### Search among crystals of space group Imm2 for a target minimum optical phonon frequency

One candidate at a time, the minimum optical phonon frequency of 13 crystals of space group Imm2 is calculated with PET-OMat-S in UPET until one comes to 82.1 cm⁻¹, within 3.0 cm⁻¹.

Candidates and their bulk modulus, from prior calculations:

| candidate | bulk modulus (GPa) |
|---|---|
| VWN2 | 364.4 |
| LaSmNi2Rh2 | 117.3 |
| CdHg2S3 | 50.1 |
| GaB2Sb2As | 82.2 |
| Ga2InAsP2 | 63.7 |
| Al2GaAs3 | 64.2 |
| ZrHf2CN2 | 238.4 |
| TaNb2CN2 | 291.1 |
| In3SbP2 | 48.6 |
| GaIn4P5 | 61.1 |
| GaIn2Sb2As | 42.2 |
| AlGa2SbAs2 | 54.8 |
| Ti2TaAl8W | 122.0 |

Among crystals of space group Imm2, a higher bulk modulus mostly goes with a higher minimum optical phonon frequency, according to earlier results. The search uses this.

Starting with VWN2 gives a minimum optical phonon frequency of 253.4 cm⁻¹. The result exceeds the target. Next is a crystal with a lower bulk modulus, In3SbP2 (48.6 GPa), which gives 48.9 cm⁻¹. A linear estimate from the last two results gives a bulk modulus of about 99.9 GPa. The closest remaining candidate is LaSmNi2Rh2 (117.3 GPa), which yields 83.7 cm⁻¹. The target value 82.1 cm⁻¹ is met by this crystal, and the search stops.